The task is to find the thickness of a film with (11-20) faces that brings the mean nearest-neighbour distance of TiBeB (P-6m2) to 2.0048 Å, within 0.0010 Å. Each run is a calculation with PBEsol in SIESTA 5.4.2. The choice of setting is limited. A run can be made at 4.9, 6.6, 8.2 and 9.8 Å only.

The first setting is 8.2 Å. It gives 2.0142 Å. So far the value is too high. To learn which way to go, we calculate at 6.6 Å as well. This gives 2.0045 Å. The target of 2.0048 Å is thus met. The search required two runs.